A bulk modulus of 82.94 GPa, within 2.00 GPa, is sought among 15 crystals that contain selenium. The bulk modulus of each candidate is obtained separately from a Stillinger-Weber calculation in LAMMPS 22 Jul 2025.

Earlier calculations have already provided the volume per atom of every candidate, summarised in the table that follows.

| candidate | structure | volume per atom (Å³) |
|---|---|---|
| Cd8TeSe3S4 | P3m1 | 26.915 |
| Hg8Te6SeS | Pmm2 | 31.748 |
| HgCdSe2 | P-4m2 | 27.914 |
| ZnSe | zinc blende | 22.773 |
| Zn8Se3S5 | P3m1 | 21.010 |
| Zn3Cd5SeS7 | R3m | 23.186 |
| CdHg3Te2Se2 | Pm | 30.755 |
| Zn7Te2Se2S3 | Imm2 | 23.233 |
| Hg6Te2SeS3 | P3m1 | 28.143 |
| Zn3Cd3SeS5 | P3m1 | 22.681 |
| Cd2Hg2Te3Se | P3m1 | 32.387 |
| Hg6TeSe2S3 | Cm | 27.384 |
| Zn5Cd3Se3S5 | Cm | 22.718 |
| Zn2Cd2SeS3 | Fmm2 | 23.007 |
| Cd7HgSe2S6 | Cm | 25.564 |

Among crystals that contain selenium, a larger volume per atom has generally gone together with a lower bulk modulus in earlier results, which helps to decide which candidate to try. First to be calculated is Hg6Te2SeS3, which comes out at 52.85 GPa. That is too low, so a crystal with a smaller volume per atom is chosen next: Zn3Cd3SeS5, whose volume per atom is 22.681 Å³. It gives 75.19 GPa. The value is too low, which points to a smaller volume per atom. The next choice, Zn8Se3S5 at 21.010 Å³, yields 84.85 GPa. The value is close enough to the target of 82.94 GPa, so the search ends with this crystal.